**Films with (001) faces: screening by ionisation energy**

This entry searches 11 films with (001) faces for an ionisation energy of 6.66 eV, allowing a deviation of 0.10 eV. Each candidate is calculated separately with PBEsol in GPAW 26.7.0.

Previous calculations have established the mean nearest-neighbour distance of all candidates. The values are collected in the table that follows.

```
candidate,crystal structure,film,mean nearest-neighbour distance (Å)
BaMoS4(001),I4_1/a,16.2 Å,2.346
NaCl(001),rock salt,14.0 Å,2.778
PbSe(001),rock salt,12.4 Å,2.859
RbF(001),rock salt,14.0 Å,2.774
PbS(001),rock salt,8.8 Å,2.850
BaSe(001),rock salt,9.8 Å,3.236
ZrGeO4(001),I4_1/a,10.5 Å,1.844
Al4GeO8(001),C2/m,7.6 Å,1.793
SiO2(001),P4_32_12,8.8 Å,1.602
SrS(001),rock salt,14.9 Å,2.962
Ca3AsN(001),Pnma,6.6 Å,2.409
```

For films with (001) faces, previous results indicate that the ionisation energy is mostly lower where the mean nearest-neighbour distance is larger. The choice of the next candidate is based on this trend.

The search begins with SrS(001). Its ionisation energy is calculated to be 4.58 eV. Since the value is too low, BaMoS4(001) is calculated next, its mean nearest-neighbour distance (2.346 Å) being smaller. The result is 5.70 eV. Drawing a straight line through the last two points, one expects the target at a mean nearest-neighbour distance of roughly 1.818 Å. Al4GeO8(001), with 1.793 Å, lies nearest to this and yields 6.67 eV. This crystal therefore meets the requirement, and the search ends.